# Adjustment of share of Al replaced by Pb to obtain a given lattice parameter a in AlIr (CsCl type)

At which share of Al replaced by Pb does the lattice parameter a of AlIr (CsCl type) come to 3.0123 Å, within a tolerance of 0.0030 Å? This is established through calculations with TM using VASP. For this purpose, computations are limited to the values 0, 3.12, 6.25 and 12.5 %.

The first run, at 12.5 %, gives 3.0406 Å. Because the initial run employed an extreme setting and its result exceeded the target, the search can continue in one direction only. The setting 6.25 % is taken next and yields 3.0131 Å. This value lies within the tolerance, and the search concludes.